Search over pressure for a chosen density of InSb (zinc blende)

At which pressure does the density of InSb (zinc blende) come to 5.683 g/cm³, within 0.040 g/cm³? This was answered with PBE calculations in GPAW 26.7.0. Runs were possible only at 0, 2, 4, 6 and 8 GPa.

At 0 GPa, the first run gave 5.444 g/cm³. The value so far was too low. Since pressure raises the density, the next run used 2 GPa, which gave 5.706 g/cm³. The tolerance was met at this point, and the search for 5.683 g/cm³ was complete.